## Which strain along [100] under uniaxial stress brings MgF2 (rutile) to the wanted minimum optical phonon frequency?

We look for the strain along [100] under uniaxial stress at which the minimum optical phonon frequency of MgF2 (rutile) reaches 74.00 cm⁻¹, within 1.00 cm⁻¹, and answer this with WC calculations in SIESTA. At present the workflow accepts just the settings -4.5, -3, -1.5 and 0 %.

Our first run uses −1.5 % and returns 57.04 cm⁻¹. Since the value is too low and one point gives no direction, we make a second run at −4.5 %. It yields 73.46 cm⁻¹. This is within the tolerance, so the search ends.